This section searches 12 crystals that contain oxygen for a minimum direct gap of 2.521 eV, with a tolerance of 0.100 eV. Each candidate is calculated in turn with r2SCAN using GPAW 26.7.0.

Earlier calculations give the formation energy of each candidate, listed in the following table.

```
candidate,formation energy (eV/atom)
SrSnO3 (I4/mcm),-2.48
KScTi2O6 (Pmm2),-3.22
SrCaHfSnO6 (F-43m),-2.99
NbAlPb2O6 (P4/mmm),-2.34
HfTiPb2O6 (Imm2),-2.63
LaScO3 (P3m1),-3.59
ScTaPb2O6 (Fm-3m),-2.57
MgGeO2 (R-3m),-1.65
Mg3Zn4CdO8 (Pm),-2.03
ScInCd2O5 (P6_3/mmc),-2.00
Zr3HfO8 (Amm2),-3.74
ZnO (P6_3mc),-1.63
```

For crystals that contain oxygen, earlier results indicate that the formation energy and the minimum direct gap mostly move in opposite directions: a higher formation energy tends to accompany a smaller value of minimum direct gap. The choice of candidates follows this.

1. Starting with ScTaPb2O6, the minimum direct gap is found to be 3.038 eV.
2. To bring the value down, the next candidate is NbAlPb2O6, with a higher formation energy of -2.34 eV/atom. Its result is 1.208 eV.
3. From a linear estimate, the target corresponds to a formation energy of about -2.51 eV/atom. The search continues with SrSnO3, whose formation energy of -2.48 eV/atom is nearest, and obtains 2.549 eV.

This crystal fulfils the condition, which concludes the search.